The question here is which of 11 crystals that contain zirconium has a formation energy of -0.6351 eV/atom, within 0.1000 eV/atom. The formation energy is calculated for one candidate at a time with PBEsol in Quantum ESPRESSO. For each candidate, the mean nearest-neighbour distance is known from previous calculations. The values are as follows.

| candidate | structure | mean nearest-neighbour distance (Å) |
|---|---|---|
| ZrHfAlN3 | P3m1 | 2.14 |
| Zr2Ti3Nb | P-6m2 | 2.77 |
| Zr2FePd3 | R-3m | 2.68 |
| Zr2VCN2 | Imm2 | 2.17 |
| ZrWGe | Ima2 | 2.66 |
| ZrHfPb2O6 | P4mm | 2.13 |
| ZrTiCd2O6 | R3 | 2.03 |
| Li2ZrWO6 | R3 | 1.95 |
| ZrTa2 | I4/mmm | 2.84 |
| ZrTiO4 | Pmn2_1 | 1.88 |
| BaZrTiSnO6 | F-43m | 2.15 |

In earlier results for crystals that contain zirconium, crystals whose mean nearest-neighbour distance is larger mostly have a formation energy that is higher, which serves as a guide for the selection.

The search starts with ZrTa2, and the calculation gives 0.0888 eV/atom.

Since the result lies above the target, a crystal with a smaller mean nearest-neighbour distance is taken next: ZrWGe, at 2.66 Å, which gives -0.2561 eV/atom.

This is too high, so the next candidate should have a smaller mean nearest-neighbour distance. The choice is Zr2VCN2, whose mean nearest-neighbour distance is 2.17 Å, and it gives -1.3375 eV/atom.

The search finishes without success after three runs. The computed values, read together with the selection rule, narrow the expected mean nearest-neighbour distance to the range from 2.17 Å to 2.66 Å, and no candidate that has not yet been run lies within it. The closest of the completed calculations was for ZrWGe, which gave -0.2561 eV/atom.